Finding the biaxial strain in the (0001) plane that gives WMoSe2S2 (P3m1) the volume per atom we want

The question here is simple: which biaxial strain in the (0001) plane gives WMoSe2S2 (P3m1) a volume per atom of 18.31 Å³, to within 0.03 Å³? We answer it step by step with PBE+D3(BJ) calculations in VASP 6.6.1. We are limited to a fixed set of settings here, namely -0.75, 0, +0.75 and +1.5 %, so no other values can be chosen.

A first run at 0 % returns 18.55 Å³.

At the moment the value is too high. It helps to recall that stretching a crystal usually gives it more volume. Following this, we choose -0.75 %, and the result is 18.32 Å³.

The result is close enough to the target value of 18.31 Å³, so no further runs are needed.